Searching crystals that contain sulfur for a target volume per atom

Using TPSS in VASP, we calculate the volume per atom of 12 crystals that contain sulfur one at a time until one lies within 0.50 Å³ of 24.27 Å³.

Below, the candidates are listed with their known mean atomic mass.

<table>
<tr><th>candidate</th><th>structure</th><th>mean atomic mass (u)</th></tr>
<tr><td>ScTlS2</td><td>P6_3/mmc</td><td>78.36</td></tr>
<tr><td>Zn2CdS3</td><td>P3m1</td><td>56.56</td></tr>
<tr><td>HgS</td><td>zinc blende</td><td>116.33</td></tr>
<tr><td>MgCdTeS</td><td>R3m</td><td>74.09</td></tr>
<tr><td>CdS</td><td>rock salt</td><td>72.23</td></tr>
<tr><td>NiS</td><td>NiAs type</td><td>45.38</td></tr>
<tr><td>KYS2</td><td>R-3m</td><td>48.03</td></tr>
<tr><td>Pb2SeS3</td><td>Fmm2</td><td>98.26</td></tr>
<tr><td>CaYPS</td><td>P4/mmm</td><td>48.00</td></tr>
<tr><td>PbS</td><td>rock salt</td><td>119.63</td></tr>
<tr><td>TiSO5</td><td>Pnma</td><td>22.85</td></tr>
<tr><td>SnSO3</td><td>P2_1/m</td><td>39.75</td></tr>
</table>

Earlier results for crystals that contain sulfur show that those with a higher mean atomic mass mostly have a larger volume per atom. This guides the choice of the next candidate.

Starting with HgS, we get 27.15 Å³.

The result exceeds the target. We pick a crystal with a lower mean atomic mass, ScTlS2 at 78.36 u, and obtain 23.14 Å³.

A straight line through the last two results puts the target at a mean atomic mass of about 89.06 u. Of those left, Pb2SeS3 comes nearest (98.26 u), and it gives 24.50 Å³.

This crystal is the one that was looked for, and the search ends.